For Al4SbAs3 (R3m), the pressure that gives a band gap of 0.69 eV, within 0.03 eV, is sought here with r2SCAN in VASP. Calculations can be carried out only at the following settings: 0, 2, 4 and 8 GPa.

At 8 GPa, the first run gives 0.60 eV. Because the opening run used the extreme setting and fell short of the target, the remaining options all lie on one side of it. Next in line is 4 GPa, with a result of 0.76 eV. Results for the neighbouring settings 4 GPa and 8 GPa lie on either side of the target of 0.69 eV, and both miss the tolerance. Closest is 4 GPa, which gives 0.76 eV. A linear estimate between the two puts the target at about 5.8 GPa.